This search looks for the biaxial strain in the (110) plane at which Fe2CoAu (P4/mmm) has a Fermi velocity of 2.896 ×10⁵ m/s, within 0.008 ×10⁵ m/s. Each run uses PBE in VASP 6.6.1. Runs are available only at -4.5, -3, -1.5 and 0 %.

The search starts at 0 %. The result is 2.790 ×10⁵ m/s.

The starting setting was the most extreme one available. Its value fell short of the target. Settings on the far side do not exist, so the search moved the other way. With -1.5 %, the value is 2.835 ×10⁵ m/s.

From a straight line through the last two runs, the target lies at about -3.5 %. At -3 %, the nearest setting, the result is 2.897 ×10⁵ m/s.

No further runs are needed. The tolerance is met.

The table below lists all runs described above, in the order in which they were made.

| strain (%) | mean Fermi velocity (×10⁵ m/s) |
|---|---|
| 0 | 2.790 |
| -1.5 | 2.835 |
| -3 | 2.897 |